The question here is at which strain along [001] under uniaxial stress the band gap of Ti2SnPb3O9 (Cm) reaches 2.314 eV, within 0.009 eV. We answer it with revTPSS calculations in VASP. The atomic positions and cell shapes were relaxed in advance, using r2SCAN. The available settings are limited to -4.5, -3, -1.5 and 0 %.

The first calculation is done at 0 %. It comes out at 2.393 eV.
The first run already used a setting at one end of the range, and its result came out too high. That leaves only the settings on one side, so the next run uses −3 %, which gives 2.334 eV.
A linear estimate from the last two runs points to about −4.0 %. The nearest setting we can use is −4.5 %, and it gives 2.289 eV.
Neither −4.5 % nor −3 %, which are neighbours among the settings, gives a result within the tolerance, although the target of 2.314 eV lies between their results. The closest is −3 %, with 2.334 eV. A straight line between the two points reaches the target at about −3.7 %.